Which of these 10 crystals with the wurtzite structure has a minimum direct gap of 7.6 eV, within 0.1 eV? To find out, we calculate the minimum direct gap candidate by candidate, with LDA (VWN) in FLEUR MaX-R8.1. All structures had first been relaxed with r2SCAN, and the calculations were then done on those structures.

The following table shows the mean atomic mass for all candidates, taken as known.

\begin{tabular}{lr}
\hline
candidate & mean atomic mass (u) \\
\hline
AlP & 29 \\
ZnSe & 72 \\
GaN & 42 \\
MgTe & 76 \\
AlN & 20 \\
ZnO & 41 \\
CdS & 72 \\
BeO & 13 \\
GeC & 42 \\
CdSe & 96 \\
\hline
\end{tabular}

In earlier results for crystals with the wurtzite structure, crystals whose mean atomic mass is higher mostly have a minimum direct gap that is smaller. This gives us a reasonable order in which to try the candidates. We begin with GaN, which gives 1.9 eV. The result is below the target. We therefore choose a candidate with a lower mean atomic mass, namely AlN at 20 u, and obtain 4.3 eV. We are below the target, and a crystal with a lower mean atomic mass comes next: BeO, at 13 u. Its result is 7.6 eV. Since this falls within the tolerance, this crystal is the answer, found after three runs.